This search finds the biaxial strain in the (0001) plane for which the mean nearest-neighbour distance of CdCl2 (R-3m) equals 2.6728 Å within 0.0010 Å. Calculations: PBE+D3(BJ), Quantum ESPRESSO 7.5. The available settings are -1, 0, +1 and +2 %. No other settings can be run.

Starting at +1 % yields 2.6647 Å. So far the result is too low. We know that stretching a crystal usually moves its atoms apart. This points to +2 %, which gives 2.6726 Å. The value is close enough. The search ends after two runs.